**Searching crystals of the CdI2 type for a given formation energy**

In this exercise I search 13 crystals of the CdI2 type for a formation energy of -0.42 eV/atom, within 0.02 eV/atom, calculating one candidate at a time with PBEsol in GPAW.

The table below lists the volume per atom of each candidate, taken from earlier calculations.

```
candidate  volume per atom (Å³)
MnCo2                      10.1
BaSi2                      24.6
In2Ni                      18.7
SrSi2                      22.9
PdTe2                      23.7
NiGe2                      14.7
BaPb2                      36.5
Al2Ni                      13.5
CoCu2                      11.1
LiSi2                      18.0
Ta2Nb                      18.2
Ni2Rh                      11.8
Al2Pt                      15.3
```

Earlier results for crystals of the CdI2 type show that those with a larger volume per atom mostly have a lower formation energy. I use this to choose the next candidate.

I start with Ta2Nb. The calculation gives 0.29 eV/atom. This is too high, so I take a crystal with a larger volume per atom next: BaPb2, whose volume per atom is 36.5 Å³. It gives -0.51 eV/atom. The result is below the target. I therefore choose PdTe2, with a smaller volume per atom of 23.7 Å³, and get -0.37 eV/atom. The result is above the target. I therefore choose BaSi2, with a larger volume per atom of 24.6 Å³, and get -0.42 eV/atom. This is the crystal I was looking for, so the search ends after four runs.